The question is at which share of Hf replaced by Sn the lattice parameter c of HfO2 (P4_2/nmc) reaches 5.161 Å, within 0.010 Å. I answered it with PBEsol calculations in the unnamed code. My runs are limited to 0, 25, 50, 75 and 100 %, with nothing in between.

First I tried 100 %. That gives 5.403 Å. With the first run placed at one end of the range of settings and its result too high, all remaining candidates lie on a single side. Among them, 75 % comes next, and it gives 5.346 Å. The last step helped but wasn't enough, so I went further to 50 %, which comes out at 5.263 Å. From a linear estimate on the last two runs, the target should be at about 19 %. I went with 25 %, the nearest option, and it gives 5.218 Å. That step went the right way but not far enough, so I went further, to 0 %. It gives 5.166 Å. Since this is within the tolerance, I ended the search here.